Searching crystals that contain antimony for a target elastic constant C11

Which of these 16 crystals that contain antimony has an elastic constant C11 of 62.47 GPa, within 5.00 GPa? We find out by running PBE in VASP 6.6.1 on one candidate at a time. The table below collects the mean nearest-neighbour distance of each candidate, as earlier calculations give it.

\begin{tabular}{lrr}
\hline
candidate & structure & mean nearest-neighbour distance (Å) \\
\hline
Al2GaSbAs2 & I-4m2 & 2.534 \\
Sb7As & R3m & 2.852 \\
AlGa2Sb3 & I-4m2 & 2.694 \\
InSb & wurtzite & 2.870 \\
AlGa2SbAs2 & I-4m2 & 2.533 \\
Al3SbPN & P3m1 & 2.194 \\
Al2SbP & P-4m2 & 2.494 \\
Ga4SbAs2P & P-42m & 2.478 \\
LiSn2SbO6 & R3 & 2.094 \\
NaSbSeS & R3m & 2.855 \\
Li2TaSbO6 & R3 & 1.983 \\
Al2GaInSb4 & P-42m & 2.725 \\
MoSb & WC type & 2.741 \\
AlBSb2 & R3m & 2.410 \\
K2Ca2SbAs & P4mm & 3.177 \\
CoSb3 & Im-3 & 2.539 \\
\hline
\end{tabular}

Among crystals that contain antimony, a larger mean nearest-neighbour distance mostly goes with a lower elastic constant C11, judging by earlier results. That guides our choice here. We try CoSb3 first and find 182.35 GPa. Since we're above the target, we try K2Ca2SbAs, with its larger mean nearest-neighbour distance of 3.177 Å. It gives 41.07 GPa. The result is below the target, so we go for a smaller mean nearest-neighbour distance. With InSb, at 2.870 Å, we get 64.18 GPa. Here we find it: this is the crystal we are after.